How the density of Ru2SiGe (P4/mmm) depends on biaxial strain in the (110) plane

We want the biaxial strain in the (110) plane at which Ru2SiGe (P4/mmm) has a density of 9.84 g/cm³, give or take 0.02 g/cm³. I used r2SCAN in VASP to find it. At the moment the only settings I can compute are -2, -1, 0, +1 and +2 %.

Starting at 0 %, I got 9.65 g/cm³. Right now the value is too low. Since stretching a crystal usually lowers its density, I moved to −2 %. The value there is 9.85 g/cm³. This is close enough to 9.84 g/cm³. The search ends after two runs.